**A computational search of crystals of space group P-3m1 that contain nitrogen for a specified density**

We search 10 crystals of space group P-3m1 that contain nitrogen for one with a density of 7.8 g/cm³ to within 0.3 g/cm³, computing each candidate in turn with r2SCAN in VASP 6.6.1. The mean atomic mass of each candidate is already known and listed below.

| candidate | mean atomic mass (u) |
|---|---|
| ScAlBN3 | 21 |
| Nb2MoN3 | 54 |
| ScInBN3 | 35 |
| Ta2CN | 97 |
| In2PN | 69 |
| Hf2CN4 | 61 |
| CrMoN2 | 44 |
| TaVN2 | 65 |
| Li6Br3N | 30 |
| ScGaBN3 | 28 |

Among crystals of space group P-3m1 that contain nitrogen, previous calculations indicate that those with a higher mean atomic mass tend to have a higher density. The search uses this trend.

The search begins with Li6Br3N. Its calculated density is 3.0 g/cm³.

The result falls short of the target. We turn to Hf2CN4, whose mean atomic mass is higher at 61 u, and obtain 8.3 g/cm³.

A straight line through the last two results puts the target at a mean atomic mass of about 58 u. Of the remaining candidates, Nb2MoN3 comes nearest (54 u) and gives 8.5 g/cm³.

Contrary to the expected trend, Nb2MoN3 moves the result away from the target. The mean atomic mass is clearly not the whole story. Since the value lies above the target, we choose CrMoN2, a crystal with a lower mean atomic mass (44 u). It returns 8.0 g/cm³.

No further candidates need to be examined, since this crystal meets the tolerance.